The question addressed here is which biaxial strain in the (001) plane gives SiGe4Sn3 (Cm) an in-plane stress of −0.57 GPa, to within 0.10 GPa. Runs are carried out with PBEsol in the unnamed plane-wave code. The available runs are restricted to -1, -0.5, +0.5 and +1 %.

Starting at +0.5 % yields 0.48 GPa. The value so far is too high. Since more stretching needs more tensile stress, the next setting lies on the side this indicates, and −0.5 % gives −0.54 GPa. The result is within tolerance, which concludes the search.